The aim was to find which of 14 films that contain carbon had an electron affinity of 2.4 eV, within 0.1 eV. The electron affinity was calculated for one candidate at a time with PBEsol in VASP 6.6.1. These calculations used structures relaxed previously with PBE. The candidates, with their band gap from earlier calculations, were as follows.

| candidate | crystal structure | film | band gap (eV) |
|---|---|---|---|
| Al2CS(11-20) | R3m | 6.9 Å | 1.1 |
| Si2GeSnC2(11-20) | P3m1 | 3.5 Å | 0.6 |
| SiGe2C(11-20) | P3m1 | 7.2 Å | 0.2 |
| GeSn2C(11-20) | P3m1 | 7.9 Å | 0.3 |
| Si4Ge2SnC3(11-20) | R3m | 3.5 Å | 0.6 |
| Si5Ge2C(100) | I-4 | 10.5 Å | 0.4 |
| Si2GeC(11-20) | R3m | 3.4 Å | 0.6 |
| GePb2C(11-20) | R3m | 4.1 Å | 0.5 |
| SiC(10-10) | wurtzite | 16.1 Å, H-capped | 2.4 |
| TiC(110) | zinc blende | 10.0 Å | 0.2 |
| Al4C3(11-20) | R-3m | 8.4 Å | 1.0 |
| HfTi2Si3C6(010) | Cm | 14.5 Å | 0.5 |
| SnC(11-20) | wurtzite | 7.2 Å, H-capped | 2.4 |
| Sc2SeC(11-20) | R-3m | 3.5 Å | 1.5 |

The choice was guided by earlier results for films that contain carbon, in which a larger band gap mostly went with a smaller electron affinity. The first candidate was TiC(110), with an electron affinity of 3.4 eV. The value was above the target. A larger band gap was needed, and Al2CS(11-20), at 1.1 eV, gave 3.8 eV. Against the rule of thumb, Al2CS(11-20) took the result further from the target. The band gap was clearly not the only factor, and the search continued. Since the value exceeded the target, SiC(10-10), with its larger band gap of 2.4 eV, was taken next, giving 2.5 eV. The crystal sought had been found, after three runs.